# Poisson's ratio of C (P6_3/mmc) as a function of biaxial strain in the (0001) plane

To locate the biaxial strain in the (0001) plane that brings the Poisson's ratio of C (P6_3/mmc) to 0.167 (tolerance 0.002), we carried out a series of rev-vdW-DF2 calculations with Quantum ESPRESSO 7.5. Calculations are available only at the following settings: 0, +0.5, +1 and +1.5 %.

We began at +0.5 %, which yields 0.193. The result is too high. Because one run does not reveal the trend, a further calculation at 0 % was carried out, giving 0.207. A linear estimate from the last two results places the target near +1.43 %. At the closest available setting, +1.5 %, we obtain 0.167. This agrees with the target of 0.167 within the tolerance, and the search ends after three runs.